The aim is to find the biaxial strain in the (001) plane at which PbTe (rock salt) has a band gap of 0.68 eV, within 0.01 eV. The runs use PBEsol in VASP. Runs can be made at -1.5, 0, +1.5 and +3 % only.

The first run is made at 0 %. The result is 0.65 eV.

This is too low. One run does not show which way to go. A second run is made at +1.5 %. It gives 0.70 eV. The results for 0 % and +1.5 % lie on either side of the target of 0.68 eV. These two settings are neighbours, so no setting between them is available. Neither result is within the tolerance. The nearer one is +1.5 %, at 0.70 eV. A straight line between them gives about +0.9 %.